Task: find the biaxial strain in the (0001) plane at which the mean nearest-neighbour distance of PtSn3Se8 (P-3m1) reaches 2.705 Å, within 0.002 Å. Calculations use rev-vdW-DF2 in VASP 6.6.1. We can run at -1.6, -0.8, 0, +0.8 and +1.6 % and at no other setting.

Start at 0 %. Result: 2.695 Å. The last result was too low. The next step follows because stretching a crystal usually moves its atoms apart. It is +1.6 %, which gives 2.712 Å. A straight line through the last two runs reaches the target at about +0.94 %. The nearest available setting is +0.8 %. It gives 2.704 Å. This falls within the tolerance, and the search is done.